# Locating the pressure that yields a desired lattice parameter b for WMoO4 (Cm)

At which pressure does the lattice parameter b of WMoO4 (Cm) reach 2.8402 Å, within 0.0010 Å? We answer this with PET-OMat-S+D3(BJ) calculations in UPET 0.3.1. No setting other than 0, 1.5, 3 and 4.5 GPa can be sampled.

The first run, at 0 GPa, gives 2.8479 Å. The value obtained so far is too high. It is known that pressure usually shortens the lattice parameters, so the search moves to 3 GPa and obtains 2.8374 Å.

A linear estimate from the last two points places the target near 2.2 GPa. We run the closest setting, 1.5 GPa, and obtain 2.8424 Å. Neither 1.5 GPa nor 3 GPa, which are neighbours in the set of available settings, reaches the target of 2.8402 Å within the tolerance, although their results lie on opposite sides of it. 1.5 GPa gives the closest value, 2.8424 Å. A linear estimate places the target at roughly 2.2 GPa.